Target: a maximum zone-centre phonon frequency without LO shift of 743.52 cm⁻¹ ± 20.00 cm⁻¹, sought among 15 crystals of space group Pmm2. Each candidate is a separate SevenNet-l3i5 calculation in SevenNet 0.13.0.

The candidates and their mean nearest-neighbour distances, as obtained in earlier calculations, are as follows:

| candidate | mean nearest-neighbour distance (Å) |
|---|---|
| Ag3Pd3Sn2 | 2.83 |
| Ba2ScTaO6 | 2.17 |
| CaTi2PbO6 | 1.97 |
| Pt4PbBi2Sb | 2.81 |
| ZrSn2Pb3O9 | 2.16 |
| AlCu6Si | 2.55 |
| MnFe2Ni7Pd2 | 2.51 |
| SiGe7 | 2.45 |
| AlBiAsP | 2.52 |
| Au3Pd3Sn2 | 2.83 |
| Sr2ZrHfO6 | 2.19 |
| Cu3Pd3Sn2 | 2.70 |
| ScTaSn2O6 | 2.01 |
| TaNb3Sb2As2 | 2.70 |
| BaSn2PbO6 | 2.21 |

Earlier results for crystals of space group Pmm2 show that those with a larger mean nearest-neighbour distance mostly have a lower maximum zone-centre phonon frequency without LO shift, and this guided the choice of candidates. The first candidate is Au3Pd3Sn2, with a maximum zone-centre phonon frequency without LO shift of 152.03 cm⁻¹. As the result falls short of the target, the next candidate has a smaller mean nearest-neighbour distance. ZrSn2Pb3O9 (2.16 Å) yields 668.93 cm⁻¹. Taking the last two results as points on a straight line places the target at a mean nearest-neighbour distance near 2.06 Å. With 2.01 Å, ScTaSn2O6 is the nearest remaining candidate. It gives 706.13 cm⁻¹. Too low. Moving to a smaller mean nearest-neighbour distance, the search takes CaTi2PbO6, at 1.97 Å, which returns 754.40 cm⁻¹. As this is close enough to the target of 743.52 cm⁻¹, no further crystals were examined.